The electron affinity of sheets that contain selenium and the search for a target value

Which of 11 sheets that contain selenium has an electron affinity of 4.70 eV, within 0.06 eV? To answer this, the electron affinity was calculated one candidate at a time using r2SCAN in VASP 6.6.1. The crystal structures used here had already been relaxed with r2SCAN+D3(BJ) before these calculations were carried out. Earlier calculations provide the band gap of all the candidates, and these values are collected in the following table.

```
candidate                       form  band gap (eV)
Sb4Te5Se                    2 layers            0.5
GaIn5Te3Se3             single layer            1.9
Hf3SeS5                     2 layers            1.4
GaSe                    single layer            2.1
GeSn2Se6                    2 layers            0.6
WMoSe4                      3 layers            1.2
BiSbTe2Se                   3 layers            0.6
ZrHf2Se2S4              single layer            1.2
Bi2TeSe2     turned 180°, Se over Te            1.1
MoSe2                       3 layers            1.2
HfTiSe2S2               single layer            0.2
```

For sheets that contain selenium, earlier results indicate that a larger band gap usually goes together with a smaller electron affinity. This helped in deciding which candidate to try. The first calculation was done for HfTiSe2S2, and the result is 5.59 eV. Because the last result is too high, Bi2TeSe2 was taken next, as its band gap of 1.1 eV is larger, and the calculation gives 4.69 eV. This value is sufficiently close to the target, so this crystal is the one the search was aiming for.